Searching crystals that contain sulfur for a target formation energy

Among 10 crystals that contain sulfur, I want one whose formation energy is -2.2117 eV/atom, within 0.0400 eV/atom. I run BLYP+D3 in SIESTA 5.4.2, one candidate after another.

Known mean atomic mass for all candidates:

| candidate | structure | mean atomic mass (u) |
|---|---|---|
| AlInCu2S4 | I-4 | 49.6 |
| Mg3ZnS4 | Cmmm | 33.3 |
| Mg3ZnSO3 | Amm2 | 27.3 |
| Zn6Cd2TeSeS6 | Pm | 63.5 |
| Mg3ZnS2O2 | Cmmm | 29.3 |
| MgZn5S6 | P3m1 | 45.3 |
| Cd12TeSeS10 | P1 | 78.2 |
| GaIn3Se2S2 | R3m | 79.5 |
| MgHg5S6 | P3m1 | 101.6 |
| MgCd5S6 | P3m1 | 64.9 |

For crystals that contain sulfur, I know from earlier results that the formation energy is mostly higher when the mean atomic mass is higher. I pick candidates accordingly. I start with MgCd5S6. Its formation energy comes out at -1.0474 eV/atom. Too high. Moving to a lower mean atomic mass, the next choice is Mg3ZnSO3 (27.3 u), which yields -2.2218 eV/atom. This crystal fits, which ends the search.